**Looking for the right bulk modulus among crystals with the rock-salt structure that contain phosphorus**

The search here runs through 8 crystals with the rock-salt structure that contain phosphorus, looking for a bulk modulus of 78.88 GPa within 3.00 GPa. Each candidate is calculated in turn with PET-OMAD-S, using UPET. Earlier calculations already give the formation energy of each candidate, as the table shows.

| candidate | formation energy (eV/atom) |
|---|---|
| InP | -0.02 |
| HfP | -1.32 |
| YP | -1.69 |
| ScP | -1.55 |
| SnP | -0.07 |
| NbP | -0.68 |
| GaP | -0.06 |
| AlP | -0.37 |

Earlier results for crystals with the rock-salt structure that contain phosphorus show that those with a higher formation energy mostly have a lower bulk modulus, which helps guide the choice. A calculation for YP opens the search and yields 93.33 GPa. Too high, then. Next is HfP, whose formation energy of -1.32 eV/atom is higher, and it yields 153.85 GPa. Against expectation, HfP lands further from the target. Clearly formation energy alone does not decide the outcome, and the search continues. Since the value is above the target, InP follows, its formation energy of -0.02 eV/atom being higher. It returns 80.24 GPa. This is the crystal the search was looking for, found after three runs.